This search asks which of 12 crystals that contain selenium reaches a minimum direct gap of 1.1 eV, with a tolerance of 0.1 eV. The calculations use WC in SIESTA 5.4.2 and treat the candidates one by one.

Earlier calculations have already provided the formation energy for every candidate, as shown in the table below.

| candidate | formation energy (eV/atom) |
|---|---|
| Sr2CaSe3 (P-3m1) | −2.205 |
| Zn5Se4S (I-4m2) | −0.623 |
| Zn3CdSe4 (Cm) | −0.581 |
| Ga3CuP2Se2 (P-4m2) | −0.394 |
| Sc2AgAsSe2 (I-4m2) | −0.921 |
| Zr2HfTiSe8 (P-42m) | −1.084 |
| Mg3HgSeS3 (P3m1) | −1.121 |
| Ta3VSe10 (Amm2) | −0.262 |
| Zn3Be2Se2S3 (R3m) | −0.724 |
| AlCuSe2 (I-42d) | −0.574 |
| ZnCdSeS (P3m1) | −0.606 |
| FeRuSe4 (P2/m) | −0.377 |

To choose among the candidates, we rely on earlier results for crystals that contain selenium. In those, a higher formation energy has mostly been accompanied by a smaller minimum direct gap.

The first candidate is Zn3Be2Se2S3, and the calculation gives a minimum direct gap of 2.2 eV. This is too high, so we next try a crystal with a higher formation energy: Ta3VSe10, whose formation energy is −0.262 eV/atom. It gives 0.3 eV. From a linear estimate based on the last two results, the target lies at a formation energy of about −0.457 eV/atom. Among those left, Ga3CuP2Se2 is nearest (−0.394 eV/atom) and gives 0.4 eV. To bring the value up toward the target, we pick a crystal with a lower formation energy, namely Zn5Se4S with −0.623 eV/atom. It yields 1.4 eV. Estimate by straight line: formation energy ≈ −0.554 eV/atom. Next AlCuSe2 (−0.574 eV/atom): 1.0 eV. With this result we have found the crystal we were after, and no further calculations are needed. In total, the search for 1.1 eV took five runs.